Which of 17 crystals that contain cadmium has a transverse speed of sound of 2.79 km/s, within 0.06 km/s? The transverse speed of sound is calculated with PBEsol in VASP 6.6.1, one candidate at a time. The mean atomic mass of every candidate is already known and is listed below.

| candidate | structure | mean atomic mass (u) |
|---|---|---|
| MgCdSe2 | R-3m | 74 |
| CdHg2Te2S | P3m1 | 133 |
| ZnCdTe2 | P3m1 | 108 |
| MgGa4CdO8 | F-43m | 39 |
| YCdPb | half-Heusler | 136 |
| Li2CdSiS4 | I-42m | 35 |
| CdHg3S4 | P-43m | 105 |
| Cd3HgSe3S | R3m | 101 |
| Cd4TeS3 | P-43m | 84 |
| Mg2BeCdS4 | Cm | 37 |
| CdSiAsP | I2_12_12_1 | 62 |
| CdO | rock salt | 64 |
| SrGa2Cd2 | I4/mmm | 90 |
| ZnCd3TeSe3 | P3m1 | 96 |
| CdP4 | P2_1/c | 47 |
| Cd3TeS2 | P3m1 | 88 |
| Mg2Zn3CdS6 | P31m | 46 |

The choice of the next candidate follows a trend from earlier results for crystals that contain cadmium: where the mean atomic mass is higher, the transverse speed of sound is mostly lower.

1. First, ZnCdTe2 is calculated. Result: 1.72 km/s.
2. Too low. A crystal with a lower mean atomic mass is chosen, CdP4 (47 u), and gives 2.76 km/s.

The crystal meets the criterion, so no further candidate is needed. Total: two runs.